### Determination of the pressure at which Y3CF5 (P-62m) attains a target band gap

It was to be determined at which pressure the band gap of Y3CF5 (P-62m) comes to 1.132 eV within 0.020 eV. Calculations were performed with GPAW 26.7.0 at the PBEsol level. Only the settings 0, 2, 4 and 6 GPa can be used for the runs.

A first calculation was made at 0 GPa, yielding 1.233 eV.

A value above the target was obtained in the first run, which used a setting at one end of the range. The search is therefore continued on the one remaining side, with 2 GPa. The result is 1.131 eV. The tolerance is met, and the search is concluded with two runs in total.